Adjustment of biaxial strain in the (10-10) plane toward a set density of states near the Fermi level for Ti (hcp)

The aim was to find the biaxial strain in the (10-10) plane at which the density of states near the Fermi level of Ti (hcp) reached 1.114 states/eV per atom, within 0.004 states/eV per atom. Calculations with rev-vdW-DF2 in VASP were used. The crystal structures had been relaxed with LDA before these calculations. Runs were possible only at -2.4, -1.6, -0.8 and 0 %.

The first run, at 0 %, gave 1.031 states/eV per atom. An initial value below the target, obtained at the limit of the range, left settings on only one side to try. Next was -1.6 %: 1.062 states/eV per atom. The result moved toward the target but fell short. A run further on, at -2.4 %, gave 1.113 states/eV per atom. This was within the tolerance, and the search for 1.114 states/eV per atom ended after three runs.